Finding a wanted band gap among crystals of four elements

Which of 9 crystals of four elements has a band gap of 4.027 eV, within 0.100 eV? We calculate the band gap one candidate at a time with PBEsol in GPAW. Earlier work has given us the mean nearest-neighbour distance for all candidates, shown in the following table.

```
candidate   structure  mean nearest-neighbour distance (Å)
Na2AgSbBr6      Fm-3m                                2.954
Ta2Nb4AsP5         Cm                                2.522
ScInGe2O7          C2                                1.829
HfV2PbO6        Fm-3m                                2.054
NaLaTiO4         I4mm                                2.058
TiWSeS           P3m1                                2.458
Mg3ZnSi2O8      P-3m1                                1.779
BaSrHf2O6         R3m                                2.240
BaNa2IN        P4/mmm                                2.709
```

In earlier results for crystals of four elements, mean nearest-neighbour distance and band gap mostly move in opposite directions: a larger mean nearest-neighbour distance tends to mean a smaller band gap.

1. For BaSrHf2O6, the first candidate, we obtain 3.579 eV.
2. The value falls short, so we look for a smaller mean nearest-neighbour distance. NaLaTiO4 has 2.058 Å and gives 2.213 eV.
3. With NaLaTiO4, the result went the wrong way, so the mean nearest-neighbour distance clearly is not the whole story. We keep searching. With the result below the target, the next choice is Mg3ZnSi2O8, which has a smaller mean nearest-neighbour distance of 1.779 Å. Its result is 3.978 eV.

This crystal is the one we were looking for, and the search stops here.